For 11 crystals of four elements, the question is which one reaches a formation energy of -3.16 eV/atom within 0.10 eV/atom. One candidate after another is calculated with PBEsol, using Quantum ESPRESSO. Known from earlier calculations, the mean nearest-neighbour distance of the candidates is as follows.

| candidate | structure | mean nearest-neighbour distance (Å) |
|---|---|---|
| LaScBe2O5 | Cc | 1.74 |
| Hf2TiNbSi4 | Pmmm | 2.62 |
| NiIrSiGe | Pmn2_1 | 2.36 |
| Ba2HfNbO6 | P4/mmm | 2.22 |
| Ga2SbAs2P | Cm | 2.41 |
| MgCu2SiO4 | P-3m1 | 1.84 |
| CsNaNiF6 | F-43m | 2.06 |
| Hf2Mo2CN | Cmmm | 2.13 |
| NaLaMoO5 | P4/nmm | 2.04 |
| LiSiNO | Pca2_1 | 1.72 |
| CsRb5Au2Ge8 | Pmm2 | 2.89 |

Guided by earlier results for crystals of four elements, in which a larger mean nearest-neighbour distance mostly came with a higher formation energy, the search picks its candidates accordingly.

1. Calculation begins with Hf2TiNbSi4, which gives -0.51 eV/atom.
2. A smaller mean nearest-neighbour distance is needed after this high result, and LaScBe2O5, at 1.74 Å, is calculated next, giving -3.15 eV/atom.

The result matches the target of -3.16 eV/atom within the tolerance, so this is the crystal that was looked for.